We want to find, among 11 crystals that contain gallium, a crystal with a band gap of 3.367 eV, allowing 0.100 eV either way. The band gap is calculated for one candidate after another with HSE06 in VASP 6.6.1. The structures used here were relaxed beforehand with r2SCAN, another method.

Before starting, it helps to list what we already know: the mean atomic mass of every candidate.

| candidate | structure | mean atomic mass (u) |
|---|---|---|
| Ga3Os | P4_2/mnm | 99.8 |
| Y6Sc4GaInN12 | C2/m | 44.4 |
| AlGaIn4Sb6 | Pm | 107.2 |
| GaCuHg2S4 | I-42m | 82.8 |
| AgGaS2 | R3m | 60.4 |
| AlGaSbAs | Pmm2 | 73.3 |
| Ga5As3P2 | R3m | 63.5 |
| GaCd2AgSe4 | I-42m | 89.8 |
| GaIn2Sb3 | P3m1 | 110.8 |
| Ga2GeO5 | C2/c | 36.5 |
| InGaZnO4 | Imma | 44.8 |

Among crystals that contain gallium, earlier results show that the band gap is mostly smaller when the mean atomic mass is higher. This guides our choice of candidate.

Starting with GaCuHg2S4, we get a band gap of 1.079 eV.

The result is below the target. Following the rule of thumb, we move to a lower mean atomic mass and choose Ga2GeO5 (36.5 u), which gives 4.461 eV.

From a linear estimate through the last two points, the target lay near a mean atomic mass of 51.5 u. The nearest candidate left was InGaZnO4, with 44.8 u. Its result was 3.388 eV.

After three runs, we have our answer: InGaZnO4, with 3.388 eV, meets the target of 3.367 eV.